### The strain along [0001] under uniaxial stress at which SiGeSn2 (P3m1) reaches a target volume per atom

The question here is which strain along [0001] under uniaxial stress gives SiGeSn2 (P3m1) a volume per atom of 27.58 Å³, within 0.03 Å³. We calculate the volume per atom with LDA, using SIESTA. Only the settings 0, +1, +2 and +3 % are open to us for calculations.

We start at 0 % and obtain 27.39 Å³. So far the result is too low. We know that stretching a crystal usually gives it more volume. This points to +1 %, which yields 27.52 Å³. The last step goes in the right direction but not far enough, so we move on to +2 %. This gives 27.65 Å³. Settings +1 % and +2 % sit next to each other, and their results enclose 27.58 Å³. Neither one is close enough, so the search ends without a match. The nearest result comes from +1 % (27.52 Å³). Interpolating linearly between them gives about +1.5 %.